This entry seeks a crystal with a transverse speed of sound of 1.78 km/s, within 0.09 km/s, among 9 crystals of space group Aem2. Each candidate is calculated in turn with PET-OMat-S, using UPET 0.3.1. The following table gives the known mean atomic mass of every candidate.

| candidate | mean atomic mass (u) |
|---|---|
| CoNiB | 42.8 |
| Al2Ga2SbAs2P | 62.0 |
| CdAg2SiTe4 | 108.3 |
| MgGePb2N4 | 70.9 |
| CdAg2SnTe2Se2 | 107.5 |
| VMoSi2Ge2 | 58.1 |
| ZrZnCu2Se4 | 74.9 |
| CdCu2SiS4 | 49.5 |
| TiZnCu2Se2S2 | 57.8 |

In earlier results for crystals of space group Aem2, those with a higher mean atomic mass have mostly shown a lower transverse speed of sound. The search makes use of this.

The first calculation, for ZrZnCu2Se4, yields 1.52 km/s.

The result falls short of the target. The next candidate is therefore Al2Ga2SbAs2P, whose mean atomic mass is lower at 62.0 u, and it yields 2.97 km/s.

The straight line through the two most recent results meets the target at a mean atomic mass of about 72.6 u. Nearest of the rest is MgGePb2N4, at 70.9 u, with a result of 1.80 km/s.

That result is within the tolerance, and this crystal is therefore the one sought.